For LaAlO3 (cubic perovskite), the aim is a volume per atom of 11.4 Å³, within 0.1 Å³, and the share of Al replaced by Ga needed for it is sought through calculations with SevenNet-l3i5 in SevenNet. Runs could be performed at 0, 33.3, 66.7 and 100 % and at no other settings.

Starting at 100 %, the value obtained is 12.0 Å³. With the first run placed at the extreme end of the range and its result too high, the search could only move in one direction. 66.7 % was therefore tried next, giving 11.7 Å³.

The last two runs, joined by a straight line, point to about 33 %. The closest available setting, 33.3 %, gives 11.4 Å³. Since this is within the tolerance of the target value, the search was complete after three runs.